## Identifying a crystal with a prescribed change in volume per atom among mercury-doped crystals

Among 8 mercury-doped crystals, one with a change in volume per atom of -0.378 % within 0.030 % is sought. Candidates are calculated one after the other with PBE using VASP. Values of the distance to the site's neighbours, obtained in earlier calculations, are available for all candidates and are given below.

| candidate | crystal structure | defect | mean distance to neighbours (Å) |
|---|---|---|---|
| BaMg2Al2 | Cm | Hg-doped, cell of 30 atoms | 2.9082 |
| GaAlSb2 | Cm | Hg-doped, −1.5% biaxial strain in the (11-20) plane, cell of 32 atoms | 2.7741 |
| Mg2AgPd | Cmmm | Hg-doped, +1.2% biaxial strain in the (110) plane, cell of 32 atoms | 3.1004 |
| ScAlCl6 | R-3 | Hg-doped, cell of 32 atoms | 2.6269 |
| MgCd3 | P6_3/mmc | Hg-doped, cell of 24 atoms | 3.1440 |
| In | bcc | Hg-doped, cell of 32 atoms | 3.2489 |
| AlInCu2O4 | R-3m | Hg-doped, cell of 32 atoms | 2.2924 |
| YScInN3 | Imm2 | Hg-doped, −1% biaxial strain in the (100) plane, cell of 30 atoms | 2.4836 |

The choice of candidates draws on earlier results for mercury-doped crystals, which indicate that a larger distance to the site's neighbours mostly goes together with a smaller change in volume per atom. For Hg-doped ScAlCl6, the first crystal considered, the change in volume per atom comes out as 3.234 %. The result is above the target, which points to a crystal with a larger distance to the site's neighbours. For Hg-doped In, with a distance to the site's neighbours of 3.2489 Å, the value obtained is -0.360 %. The result matches the target of -0.378 % within the tolerance, so this crystal is identified as the one sought.